To find which of 13 crystals of space group Pmc2_1 reaches a longitudinal speed of sound of 4.8 km/s (within 0.1 km/s), I ran SevenNet-0 in SevenNet on one candidate after another.

The table below gives the known mean atomic mass of each candidate.

| candidate | mean atomic mass (u) |
|---|---|
| VWSi2 | 73 |
| CoNi3Si2 | 49 |
| CoNiSiGe | 55 |
| HfWSi2 | 105 |
| Mg3CoSi2O8 | 23 |
| WSiC2 | 59 |
| VCo2NiSi2 | 47 |
| TiWSi2 | 72 |
| ZrWSi2 | 83 |
| TiRu2MoSi2 | 67 |
| TiNi2MoSi2 | 53 |
| VNiRu2Si2 | 61 |
| Rh2SiGe | 77 |

In earlier results for crystals of space group Pmc2_1, the ones with a higher mean atomic mass mostly had a lower longitudinal speed of sound, which is what I used here. I started with Mg3CoSi2O8, which gives 7.3 km/s. Since the value is too high, the next choice is HfWSi2, whose mean atomic mass is higher at 105 u. The result is 4.8 km/s. So this is the crystal I was looking for.